Search over pressure for a prescribed Fermi velocity of TiNbCu2 (Pmm2)

The aim here is to find the pressure for which TiNbCu2 (Pmm2) has a Fermi velocity of 3.861 ×10⁵ m/s, to within 0.009 ×10⁵ m/s. Calculations were carried out with FLEUR MaX-R8.1 at the PBEsol level. Structural relaxation had been carried out with PBE before the present calculations. Runs are available at 0, 2, 4 and 8 GPa and at no other settings.

The initial setting of 0 GPa results in 3.765 ×10⁵ m/s. Since the first run was made at an extreme setting and the value obtained was too low, the remaining settings all lie on one side. Of these, 4 GPa is the next, and it gives 3.862 ×10⁵ m/s. With the target of 3.861 ×10⁵ m/s now matched within the tolerance, the search ends after two runs.